The aim is to find, among 11 crystals that contain nitrogen, a crystal with a band gap of 2.4 eV, allowing 0.2 eV. Calculations with HSEsol in VASP are done for one candidate after another. The geometries were taken from an earlier relaxation with PBEsol. The known mean atomic mass of each candidate is shown below.

```
candidate    structure  mean atomic mass (u)
YAl2Ga2InN6         Cm                    40
Ga3AsPN           P3m1                    55
AlB2N3          Cmc2_1                    15
ZnGeN2            P3m1                    42
ScAlN2            R-3m                    25
Na4BN2Cl        P4/mmm                    21
AlGaSbN           Pmm2                    58
Si4GePbN8           Pm                    36
GaIn2Sb2N         P3m1                    93
Ti2NClF2          Pmmm                    31
ZrSi4GeN8           Pm                    28
```

Earlier results for crystals that contain nitrogen show that those with a higher mean atomic mass mostly have a smaller band gap. This trend guides the choice among the candidates.

We begin with Ti2NClF2, for which the calculation gives 0.0 eV. This is too low, so a crystal with a lower mean atomic mass is chosen next: AlB2N3, with a mean atomic mass of 15 u. It gives 6.2 eV. A linear estimate from the last two results suggests a mean atomic mass near 25 u. The closest remaining candidate is ScAlN2, with 25 u, which yields 1.5 eV. Fitting a straight line to the last two results places the target at a mean atomic mass of about 23 u. Among those left, Na4BN2Cl with 21 u comes closest, and the calculation returns 2.0 eV. Taken together, the results so far and the rule that guided the search place the wanted crystal at a mean atomic mass between 15 u and 21 u. None of the untried candidates falls in that range, so the search ends here without a match. The closest result came from Na4BN2Cl, with 2.0 eV.